# Selection among crystals that contain tantalum by maximum zone-centre phonon frequency without LO shift

A crystal is sought among 12 crystals that contain tantalum whose maximum zone-centre phonon frequency without LO shift lies within 30.0 cm⁻¹ of 260.4 cm⁻¹. The candidates are calculated in turn with PBEsol, run in VASP 6.6.1.

The following table gives the known mean atomic mass of every candidate.

```
candidate,structure,mean atomic mass (u)
Ba2ScTaO6,Fm-3m,59.7
TaW3,Cu3Au type,183.1
Ta2O5,Cmmm,63.1
TaAgO3,R-3c,67.4
Ta2Al3Cu,R-3m,84.4
Li2MgTa2O7,I4/mmm,42.7
NaTa3O8,Pmmn,57.8
LuTaO4,I4_1/amd,70.0
TaMoN2,P-3m1,76.2
Ta2VMo3,P4/mmm,116.8
TaAs,WC type,127.9
TaN,rock salt,97.5
```

For crystals that contain tantalum, earlier results suggest that a higher mean atomic mass usually comes with a lower maximum zone-centre phonon frequency without LO shift, so the choice follows that trend.

The calculation for TaW3, the first candidate, gives a maximum zone-centre phonon frequency without LO shift of 197.4 cm⁻¹.

This is too low, so a crystal with a lower mean atomic mass is taken next: TaAs, with 127.9 u. It gives 250.0 cm⁻¹.

Since this value is within the tolerance of the target, the crystal is the one sought, found after two runs.